The question here is at which biaxial strain in the (100) plane the density of Ta3Ru2 (P4/mmm) reaches 15.194 g/cm³, within 0.009 g/cm³. Calculations with PET-MAD-S 1.6 in UPET answer it. Since the calculations can only be done at -1, -0.5, 0, +0.5 and +1 %, the question really comes down to which of these settings gets closest.

Starting at 0 %, the value is 15.293 g/cm³. The current result is too high, and stretching a crystal usually lowers its density. Putting those two together, the next setting to try was +1 %. It gave 15.192 g/cm³. That is within the tolerance, so the search stops here. By interpolation between the runs, the setting for exactly 15.194 g/cm³ is about +0.980 %.